The task is to find the biaxial strain in the (001) plane at which ZnSe (P4/nmm) has a volume per atom of 21.438 Å³, to within 0.030 Å³. The volume per atom is calculated with PBE+D3(BJ) in VASP. Only the settings -3, -1.5, 0, +1.5 and +3 % are available for the runs, so the answer has to be one of these.

A first run is made at 0 %, and it gives 21.528 Å³. The value so far is too high. Since stretching a crystal usually gives it more volume, the next setting to try is -3 %, which gives 21.206 Å³. From a straight line through the two latest points, the target should be near -0.8 %. At -1.5 %, the nearest possible setting, we get 21.367 Å³. The settings -1.5 % and 0 % are neighbours, and the target of 21.438 Å³ lies between their results, but neither result is within the tolerance. The closer of the two is -1.5 %, with 21.367 Å³. A straight line between the two results reaches the target at about -0.8 %.